### A search among crystals that contain manganese for a chosen formation energy

In this section I look among 14 crystals that contain manganese for one whose formation energy is −1.914 eV/atom, to within 0.080 eV/atom. Each candidate was calculated in turn with PBE, using the unnamed code. From earlier calculations, the mean nearest-neighbour distance of each candidate is already known. I list these values in the following table.

| candidate | structure | mean nearest-neighbour distance (Å) |
|---|---|---|
| MnFe3CoPt3 | P-4m2 | 2.62 |
| Mn3TeS2 | P3m1 | 2.47 |
| Mn2PI | Cm | 2.45 |
| Zr3Mn3Bi2 | R32 | 2.79 |
| MnMoO4 | P2/c | 1.88 |
| Mn2BiCl | P-6m2 | 2.85 |
| MnHgSe2 | R3m | 2.58 |
| MnFeCoNi2 | Pm | 2.48 |
| Ti2NbMn3P6 | P-31m | 2.40 |
| V2MnCoBi2 | R3m | 2.50 |
| MnCdTe2 | R3m | 2.77 |
| Mn3Al2Co6Sb | P-3m1 | 2.46 |
| Na2MgMn3O8 | R-3m | 1.97 |
| Mn2AlGa | Pmmm | 2.63 |

Earlier results for crystals that contain manganese show that those with a larger mean nearest-neighbour distance mostly have a higher formation energy. I use this to guide the choice of the next candidate. A first calculation, for Mn3TeS2, gives −0.314 eV/atom. Since the value exceeds the target, the next candidate should have a smaller mean nearest-neighbour distance. I chose MnMoO4 (1.88 Å) and obtained −1.838 eV/atom. I stop here, since this crystal meets the target of −1.914 eV/atom.